## Al2Ir (antifluorite): finding the strain along [111] under uniaxial stress that gives the wanted transverse strain

The question is at what strain along [111] under uniaxial stress the transverse strain of Al2Ir (antifluorite) reaches 0.54 %, to within 0.09 %. It is answered by calculations with CHGNet 0.3.0 in the chgnet package. Worth bearing in mind that runs are limited to -2, -1, +1 and +2 %.

At +1 % the calculation returns -0.47 %.

Current result too low. Physically, a crystal that is stretched in one direction usually shrinks across it. That points towards -2 %, which returns 0.95 %.

Drawing a straight line through the last two points puts the target near -1.1 %. We run the nearest available setting, -1 %, and get 0.49 %.

That is near enough to 0.54 %. Search finished after three runs.